At what strain along [110] under uniaxial stress does the uniaxial stress of In3Ru (P4_2/mnm) come to −2.9 GPa, within 0.3 GPa? Calculations with SevenNet-l3i5 in SevenNet 0.13.0 answer this. The runs are restricted to -3, -1.5, +1.5 and +3 %.

The first run, at −1.5 %, gives −1.4 GPa.

The value so far is too high. Since more stretching needs more tensile stress, the next run uses −3 %, which gives −2.8 GPa.

This meets the target within the tolerance and concludes the search.